Tuning the volume per atom of Si3GeC2 (Imm2) by strain along [100] under uniaxial stress

Question: at which strain along [100] under uniaxial stress does the volume per atom of Si3GeC2 (Imm2) reach 12.98 Å³, within 0.01 Å³? The answer is obtained from PET-MAD-S 1.6 calculations in UPET 0.3.1. Calculations are available only at -1.6, -0.8, 0, +0.8 and +1.6 %.

The search begins at 0 % with a result of 13.07 Å³. The result is too high. The next setting, −0.8 %, was taken on the side indicated by the fact that stretching a crystal usually gives it more volume. It gave 13.01 Å³. The last step went in the right direction but not far enough. The next run, at −1.6 %, gives 12.94 Å³. The search ends without a match. Settings −1.6 % and −0.8 % are neighbours and their results enclose 12.98 Å³, yet both fall outside the tolerance. Closest: −0.8 %, 13.01 Å³. Interpolated setting for the target: about −1.14 %.

All runs described above are listed below in the order in which they were carried out.

```
strain (%),volume per atom (Å³)
0,13.07
-0.8,13.01
-1.6,12.94
```